### A search among crystals that contain iridium for a chosen maximum zone-centre phonon frequency without LO shift

Using PBE in SIESTA, I calculated the maximum zone-centre phonon frequency without LO shift for one candidate at a time, to find which of 15 crystals that contain iridium reaches 559.50 cm⁻¹ within 10.00 cm⁻¹. The following table gives the mean nearest-neighbour distance of the candidates, taken from earlier calculations.

```
candidate     structure  mean nearest-neighbour distance (Å)
LiIr6P4           P-6m2                                2.414
IrSi              P2_13                                2.491
FeIr2Sn3           Cmmm                                2.729
PtIr             P4/mmm                                2.762
IrMoSi     half-Heusler                                2.540
Co2NiIr          P4/mmm                                2.516
TiAlIrRu           P4mm                                2.632
Co2IrSi6         I4/mmm                                2.347
RhIrO4             Cmmm                                1.967
NiIrSi2            P4mm                                2.376
MgIr2O4          spinel                                2.076
Ir3Si        Cu3Au type                                2.712
Cu3Ir             Fm-3m                                2.551
CuIr             P4/mmm                                2.665
CrIr3        Cu3Au type                                2.698
```

In earlier results for crystals that contain iridium, the mean nearest-neighbour distances and maximum zone-centre phonon frequencies without LO shift mostly move in opposite directions, a larger mean nearest-neighbour distance going with a lower maximum zone-centre phonon frequency without LO shift. I used this when choosing among the candidates. Starting with Cu3Ir, I obtained a maximum zone-centre phonon frequency without LO shift of 221.54 cm⁻¹. The result being too low, the next candidate was MgIr2O4, which has a smaller mean nearest-neighbour distance (2.076 Å). It gave 555.02 cm⁻¹. The search can stop here, as this crystal matches the target value, 559.50 cm⁻¹.